Which of 9 crystals of space group C2 has a formation energy of -2.784 eV/atom, within 0.100 eV/atom? The formation energy is calculated with WC in SIESTA, one candidate at a time.

For each candidate, the mean nearest-neighbour distance is available from earlier calculations, as listed here.

\begin{tabular}{lr}
\hline
candidate & mean nearest-neighbour distance (Å) \\
\hline
SiO2 & 1.632 \\
BiSbTe3 & 2.981 \\
Zr2HfTiSO7 & 2.036 \\
MgScZr6Si8 & 2.576 \\
TaNb3Ge2Se2 & 2.620 \\
AgAuSn3 & 2.794 \\
Zr2HfTiS6O2 & 2.207 \\
Ti3Se2O4 & 1.932 \\
Li2TaNbO6 & 1.985 \\
\hline
\end{tabular}

Earlier calculations on crystals of space group C2 show that the formation energy mostly increases with the mean nearest-neighbour distance. This rule, which we apply only to crystals of space group C2, guides the choice.

1. The first candidate is TaNb3Ge2Se2, and its formation energy comes out as -0.481 eV/atom.
2. Too high. We therefore choose SiO2, whose mean nearest-neighbour distance is smaller (1.632 Å), and find -2.741 eV/atom.

This is the crystal we were looking for, so the search ends after two runs.